At what strain along [0001] under uniaxial stress does the uniaxial stress of Rh (hcp) come to -4.6 GPa, within 0.5 GPa? I answered this with MEAM calculations in LAMMPS. Only a fixed set of settings was available for the calculations, namely -1, -0.5, +0.5 and +1 %, so the answer has to be one of these.

The search began with a run at +0.5 %, giving 2.4 GPa.

It is known that more stretching needs more tensile stress. As the result up to this point was too high, this pointed towards -1 %, which gave -4.8 GPa.

This is close enough to -4.6 GPa to meet the tolerance, and so the search ended.